The minimum direct gap of ScInO3 (C2/m) was calculated with SIESTA 5.4.2 at the PBE level for several values of the biaxial strain in the (010) plane, until a value of 2.53 eV was reached within 0.01 eV. The available settings are restricted to 0, +1, +2 and +3 %.

A value of 2.69 eV resulted from the initial run at +1 %. A second run at +2 % was made to determine the direction, since the first value was too high. It yielded 2.61 eV. A linear estimate based on the last two results places the target near +3.0 %. The closest available setting is +3 %, at which 2.53 eV was obtained. This result agrees with the target within the tolerance, so that no further runs were required.